At what biaxial strain in the (100) plane does the density of AlGaInSb3 (Imm2) reach 5.079 g/cm³, to within 0.010 g/cm³? We answer this with calculations using PBEsol in VASP 6.6.1. The choice is restricted to -1, 0, +1 and +2 %, since these are the only settings at which a run can be made.

The first run, at 0 %, gives 5.190 g/cm³. So far the value is too high. Physics gives a clear hint here: stretching a crystal usually lowers its density. Following that hint, we move to +2 % and obtain 5.048 g/cm³. The target lies between the results at 0 % and +2 %, so we try +1 %, which lies between them. It gives 5.119 g/cm³. Here the search cannot succeed. The target of 5.079 g/cm³ falls between the results for the adjacent settings +1 % and +2 %, and neither is within the tolerance. The nearer result belongs to +2 % and is 5.048 g/cm³. A straight-line estimate puts the target at about +1.6 %.

For reference, every run from the steps above is collected in the following table, in the order in which it was made.

\begin{tabular}{lr}
\hline
strain (\%) & density (g/cm³) \\
\hline
0 & 5.190 \\
2 & 5.048 \\
1 & 5.119 \\
\hline
\end{tabular}